At which pressure does the mean nearest-neighbour distance of NbAlRu2 (Heusler) reach 2.6519 Å, within 0.0008 Å? Answered by PBEsol calculations in VASP 6.6.1. The settings are limited to 0, 1.5, 3 and 4.5 GPa.

The first setting, 3 GPa, gives 2.6412 Å. Because pressure usually brings the atoms closer together and the current value is too low, 1.5 GPa is tried next. It gives 2.6463 Å. A straight line through the last two results points to about -0.1 GPa. 0 GPa is the nearest setting and gives 2.6515 Å. That meets the target of 2.6519 Å within tolerance after three runs. Search complete.